Selecting from crystals of three elements by minimum direct gap

Among 10 crystals of three elements, we look for a minimum direct gap of 0.987 eV, within 0.200 eV. The minimum direct gap of each candidate is calculated in turn, with PBEsol in VASP 6.6.1. For each candidate, the volume per atom is known from previous calculations. We list these values first.

| candidate | structure | volume per atom (Å³) |
|---|---|---|
| KLi2Sb | Heusler | 22.6 |
| Hf2SnO6 | I4/mmm | 10.7 |
| Cd5Te4Se | I-4m2 | 33.0 |
| YGaO3 | cubic perovskite | 10.9 |
| TiSi3O8 | P-4m2 | 18.8 |
| SrHfO3 | Cmcm | 13.4 |
| Ba3PbO4 | Amm2 | 20.0 |
| InAg7S4 | C2/m | 23.3 |
| BaFe2Se4 | P6_322 | 28.4 |
| CdP2O6 | P-31m | 9.8 |

For crystals of three elements, earlier results give a useful rule: the volume per atom and the minimum direct gap mostly move in opposite directions, so a larger volume per atom points to a smaller minimum direct gap. We let this guide the search. For Ba3PbO4, our first candidate, the calculation gives 2.361 eV. To bring the result down, we pick a crystal with a larger volume per atom, namely BaFe2Se4 at 28.4 Å³. The calculation gives 0.380 eV. From the last two results, a straight line suggests a volume per atom of roughly 25.8 Å³. Among the candidates still open, InAg7S4 is closest with 23.3 Å³. It gives 0.982 eV. This crystal meets the target of 0.987 eV within the tolerance, so it is the one we were looking for. The search took three runs.